**Solution: picking one of the sheets that contain selenium with a set electron affinity**

Problem: which of 8 sheets that contain selenium has an electron affinity of 4.2 eV, within 0.1 eV? The electron affinity is calculated with MS2 in GPAW 26.7.0, one candidate at a time. All structures come from an earlier relaxation with r2SCAN, a different method.

Given data: the band gap of every candidate, taken from earlier calculations.

| candidate | band gap (eV) |
|---|---|
| WSeS | 1.67 |
| Hf2TeSeS2 | 0.64 |
| Ga8Te2Se5S | 2.17 |
| VSeS | 0.52 |
| Ga8Se5S3 | 2.49 |
| MoSeS | 1.51 |
| WMoSe4 | 1.46 |
| HfSeS | 1.11 |

To choose the next candidate, use the trend seen earlier for sheets that contain selenium: those with a larger band gap mostly have a smaller electron affinity.

The search begins with HfSeS, which gives 5.0 eV. Above the target: a larger band gap is needed, and WSeS, at 1.67 eV, gives 3.9 eV. The straight line through the last two points meets the target at a band gap near 1.52 eV. The candidate closest to this is MoSeS (1.51 eV): 4.3 eV. This is the crystal that was looked for, so the search ends here.